The question here is which biaxial strain in the (100) plane brings the strain normal to the plane of La4TeS3O4 (Cm) to 0.4 % within 0.1 %. It is answered with PET-MAD-S 1.6 calculations in UPET. At settings other than -1, -0.5, +0.5 and +1 %, no runs could be done.

Starting at -1 % gives a value of 0.8 %.

Up to this point the value was too high. It is known that a crystal that is stretched in a plane usually gets thinner across it, so the search moved to -0.5 % and obtained 0.4 %.

The result lies close enough to 0.4 % to count as a match, and the search stopped here.